This search concerned the strain along [001] under uniaxial stress needed for ZnSnAs2 (I-42d) to reach a volume per atom of 25.32 Å³, within 0.01 Å³. The volume per atom was calculated with HSE06, using the unnamed plane-wave code. Runs could be performed only at -2.4, -1.6, -0.8 and 0 %.

The first run, at 0 %, gave 25.52 Å³. At this stage the result was too high. It is known that stretching a crystal usually gives it more volume, so the search moved to −0.8 %. There the value was 25.45 Å³.

A linear estimate from the last two runs put the target at about −2.29 %, so the next run was made at the nearest available setting, −2.4 %. It gave 25.32 Å³. That value was close enough to 25.32 Å³, and no further runs were made. In total the search took three runs.